Which of 9 crystals that contain silver has a formation energy of 0.180 eV/atom, within 0.040 eV/atom? The formation energy is calculated for one candidate at a time, with LDA in VASP 6.6.1. The table below lists the mean atomic mass of each candidate, which is already known.

| candidate | structure | mean atomic mass (u) |
|---|---|---|
| ZnAg2SiSe4 | I-4 | 78.1 |
| GaAgTeSe | I2_12_12_1 | 96.0 |
| Cu5AgCl6 | P3m1 | 53.2 |
| Sc8Al4Cu3Ag | Pm-3m | 47.9 |
| GaAgSO | R3m | 56.4 |
| Na4Ag4TeSe2S | I4mm | 70.1 |
| NaAgO | P4/nmm | 49.0 |
| AgW | Cmme | 145.9 |
| La2Hf3Ag2O10 | I4/mmm | 69.9 |

For crystals that contain silver, earlier results suggest that the mean atomic mass and the formation energy tend to rise together. Candidates with a higher mean atomic mass are therefore expected to have a higher formation energy.

We start with La2Hf3Ag2O10, which gives -3.142 eV/atom.

The result lies below the target. The next candidate therefore has a higher mean atomic mass: AgW, at 145.9 u, which gives 0.304 eV/atom.

The result lies above the target. The next candidate therefore has a lower mean atomic mass: GaAgTeSe, at 96.0 u, which gives -0.287 eV/atom.

No match was found. The expected mean atomic mass lies between 96.0 u and 145.9 u, based on the results collected and on the rule that steered the search. None of the candidates not yet tried falls inside this interval. The one that came closest was AgW, with 0.304 eV/atom.